At which biaxial strain in the (11-20) plane does the mean nearest-neighbour distance of Sc2AlGaO6 (P-6m2) come to 1.9133 Å, to within 0.0020 Å? This is answered here by SevenNet-0 calculations using SevenNet. No settings other than -3.6, -2.4, -1.2 and 0 % are available for runs.

At 0 %, a value of 1.9541 Å is obtained.

A value that is too high has been obtained up to this point. Given that stretching a crystal usually moves its atoms apart, the next run is made at -2.4 %. The result is 1.9262 Å.

From a straight line through the two latest points, the target is expected at about -3.5 %. A run at -3.6 %, the nearest possible setting, gives 1.9132 Å.

The target of 1.9133 Å is thus reached within the tolerance, and the search ends here.

In the table below, each run is given in the order in which it was performed.

```
strain (%)  mean nearest-neighbour distance (Å)
0                                        1.9541
-2.4                                     1.9262
-3.6                                     1.9132
```